This search looks for the biaxial strain in the (001) plane at which the birefringence of TiO2 (P4_2/mnm) equals 0.271, with a tolerance of 0.003. The calculations are done with PBEsol in VASP. Calculations are available only at -1, -0.5, 0, +0.5 and +1 %.

Run one is made at 0 % and gives 0.254. A second point is needed, as the first is too low and says nothing about the trend. At +0.5 % the value is 0.271. At +0.5 %, with 0.271, the target of 0.271 is met after two runs.